This entry follows a search among 9 crystals that contain platinum for a net spin moment per atom of 2.1 μB, to within 0.1 μB. Each candidate was calculated in turn with PBEsol in CP2K. The geometries used here come from an earlier relaxation with r2SCAN, not with the method that produced the tabulated values.

Below, each candidate is listed with its density of states near the Fermi level as found in earlier calculations.

\begin{tabular}{lr}
\hline
candidate & DOS within 0.2 eV of the Fermi level (states/eV per atom) \\
\hline
MnPtSn (P4\_2/mmc) & 0.45 \\
Al4CoCu2Pt (Cmmm) & 0.34 \\
Al4CoPtRu2 (Cmmm) & 0.40 \\
MnPtGe (P4\_2/mmc) & 0.46 \\
MnPtSb (P4\_2/mmc) & 0.45 \\
MnPtAs (P4\_2/mmc) & 0.42 \\
Ni3Pt (Cu3Au type) & 1.55 \\
MnFe2CoPt2 (P4/mmm) & 0.52 \\
Al4CoPtIr2 (Cmmm) & 0.31 \\
\hline
\end{tabular}

The choice is guided by earlier results for crystals that contain platinum. In these, crystals with a higher density of states near the Fermi level mostly also have a larger net spin moment per atom.

A first calculation for Al4CoPtRu2 yields a net spin moment per atom of 0.0 μB. Since the value is too low, the next candidate should have a higher density of states near the Fermi level. That is MnFe2CoPt2, at 0.52 states/eV per atom, and it yields 2.1 μB. This crystal meets the target of 2.1 μB and is the one we wanted. The search took two runs.